## Films with (110) faces: locating a crystal with a prescribed electron affinity

To identify a crystal with an electron affinity of 3.515 eV (tolerance 0.100 eV) among 13 films with (110) faces, HSE06@PBE calculations were run in GPAW for one candidate at a time. Before the properties were calculated, each structure had been relaxed at the PBEsol level. Previously calculated values of the band gap for the candidates are summarised below.

| candidate | crystal structure | film | band gap (eV) |
|---|---|---|---|
| ZnSe(110) | – | 10 Å, Se at the surface | 2.85 |
| Sn7Se5S2(110) | C2/m | 8.1 Å | 1.23 |
| GaInP2(110) | I-42d | 6.0 Å | 1.17 |
| NaCl(110) | rock salt | 11.9 Å | 5.66 |
| Hg5Se2S3(110) | – | 10 Å, Se at the surface | 1.19 |
| GaAgSe2(110) | I-42d | 4.2 Å | 3.17 |
| Li2GeO3(110) | Cmc2_1 | 4.8 Å | 5.12 |
| AlN(110) | zinc blende | 7.7 Å | 3.57 |
| ZrSiO4(110) | F-43m | 5.8 Å | 3.05 |
| ZnCd2Te3(110) | Cmc2_1 | 4.4 Å | 3.17 |
| HfC(110) | zinc blende | 14.1 Å | 0.87 |
| GeSe2(110) | I-42d | 6.1 Å | 1.96 |
| SnO2(110) | rutile | 16.8 Å | 2.22 |

The choice was guided by earlier results for films with (110) faces, in which a larger band gap mostly went with a smaller electron affinity.

1. The search began with Li2GeO3(110), which gave 2.167 eV.
2. The next candidate, GaAgSe2(110), was chosen for its smaller band gap of 3.17 eV, because the previous value was too low. It gave 3.496 eV.

The crystal GaAgSe2(110) met the target with 3.496 eV, after two runs.